**A screen of films that contain carbon by work function**

Among 17 films that contain carbon, one was sought with a work function of 4.157 eV, within 0.070 eV. The PBEsol calculations, run in VASP 6.6.1, took one candidate at a time. For each candidate, the mean nearest-neighbour distance was known from previous calculations. These values are collected in the following table.

```
candidate       crystal structure    film  mean nearest-neighbour distance (Å)
ZrHf2CN2(010)                Imm2   4.5 Å                                 2.19
Hf4CN3(11-20)                R-3m   8.0 Å                                 2.16
YNi2B2C(100)               I4/mmm   3.5 Å                                 1.80
Ti2CO(10-10)                 R-3m   4.3 Å                                 1.98
TaNbC(11-20)                 P3m1   7.8 Å                                 2.11
Ti2V2CN(100)                 C2/m  10.2 Å                                 1.99
Sc2CO(10-10)                 R-3m   3.7 Å                                 2.08
TaSi2C3(11-20)               P3m1   7.9 Å                                 1.87
Zr2InC(11-20)            P6_3/mmc   5.0 Å                                 2.41
Fe2C(001)                    Pnnm   4.2 Å                                 1.86
Nb3MoCN2(100)                I4mm   4.4 Å                                 2.10
Ti2VC3(001)                  Immm   9.0 Å                                 2.05
Ti4CN3(110)                P4/mmm   6.3 Å                                 2.05
MoC(110)              zinc blende   8.2 Å                                 1.96
NaCO2(001)                 P2_1/c  15.6 Å                                 1.53
Si5Ge3C2(100)               I-4m2   5.4 Å                                 2.15
ScNbC2(11-20)                R-3m   6.4 Å                                 2.08
```

This rule held for films that contain carbon in earlier results: those with a larger mean nearest-neighbour distance mostly had a smaller work function. It shaped the order of the search.

The calculation for Ti2V2CN(100), the first candidate, gave 3.566 eV. That was too low, so the next candidate had a smaller mean nearest-neighbour distance: YNi2B2C(100), with 1.80 Å. It gave 4.392 eV. Joining the last two results with a straight line suggested a mean nearest-neighbour distance near 1.85 Å. Fe2C(001), at 1.86 Å, was the nearest remaining choice and gave 4.691 eV. The value for Fe2C(001) ended up further from the target, so the mean nearest-neighbour distance evidently did not settle everything. The search proceeded. With the result too high, the next pick was MoC(110), whose mean nearest-neighbour distance was larger at 1.96 Å. It gave 4.974 eV. Contrary to the rule of thumb, MoC(110) took the value further from the target. The mean nearest-neighbour distance alone did not decide the outcome, and the search continued. With the result too high, the next pick was Ti2CO(10-10), whose mean nearest-neighbour distance was larger at 1.98 Å. It gave 4.147 eV. The calculation for Ti2CO(10-10) gave 4.147 eV, within the tolerance, so the search ended there after five runs.